**Finding the strain along [11-20] under uniaxial stress at which Mg2IBr3 (P3m1) reaches a chosen volume per atom**

This part asks at which strain along [11-20] under uniaxial stress the volume per atom of Mg2IBr3 (P3m1) comes to 28.300 Å³, with a tolerance of 0.030 Å³. To answer this, calculations were run with PBE+D3(BJ) in VASP. Only a fixed set of settings is available for the runs, namely -1.5, 0, +1.5 and +3 %.

The value at 0 %, the first setting tried, is 28.095 Å³. The current result is too low. From physics it is known that stretching a crystal usually gives it more volume. Following this, the next run used +1.5 % and gave 28.312 Å³. This is within the tolerance of the target, so the search ends here. Interpolation between the runs gives about +1.42 % as the setting for exactly 28.300 Å³.